We seek, among 12 crystals that contain cadmium, a crystal whose density of states near the Fermi level equals 0.429 states/eV per atom to within 0.020 states/eV per atom. Each candidate is computed in turn with PBEsol in Elk 10.4.9. Prior to these calculations, the geometries were relaxed using r2SCAN. The table below lists the known mean atomic mass of every candidate.

```
candidate	structure	mean atomic mass (u)
CdO	rock salt	64.20
CdSnS2	P4/mmm	73.81
LiCdAuSn	F-43m	108.76
CdAg	CsCl type	110.14
CdO	CsCl type	64.20
LaCd	CsCl type	125.66
CdTiO3	cubic perovskite	41.65
CdTe	NiAs type	120.00
ZnCdO2	P-6m2	52.45
CdTe	rock salt	120.00
LiCd2Ge	F-43m	76.10
Cd2SO	P4/mmm	68.22
```

For crystals that contain cadmium, earlier results show that a higher mean atomic mass mostly goes with a higher density of states near the Fermi level. This trend guides the choice of the next candidate.

The calculation for CdTiO3 comes first and returns 0.018 states/eV per atom. Since the value is too low, LiCd2Ge is tried next, having a higher mean atomic mass of 76.10 u. It yields 0.427 states/eV per atom. The result matches the target of 0.429 states/eV per atom, so this crystal is the one sought.